The aim is to identify, among 9 crystals that contain oxygen, a crystal with an electronic permittivity of 4.07 within 0.10, calculating the electronic permittivity of one candidate after another with PBEsol+U in VASP. The geometries are taken from an earlier relaxation carried out with r2SCAN. Values of the band gap from earlier calculations are available for all candidates and are shown below.

```
candidate         structure  band gap (eV)
Ba2HfTiO6             Fm-3m          2.675
VGa3O7                  R3m          3.612
BaTiO3                 P4mm          2.165
Na2WO4               spinel          5.028
SrZn2O3                Immm          1.808
Ba2TiSnO6             Fm-3m          2.908
BaTiO3                 Amm2          2.688
SrTiO3     cubic perovskite          2.344
Na4WMoO8              F-43m          4.767
```

Earlier results for crystals that contain oxygen show that those with a larger band gap mostly have a lower electronic permittivity, and this guides the choice of candidates. Starting with SrTiO3, the calculation gives 5.63. As the result is too high, the search moves to a larger band gap and takes VGa3O7 (3.612 eV), which comes out at 4.13. The result lies within the allowed deviation from the target, and this crystal ends the search.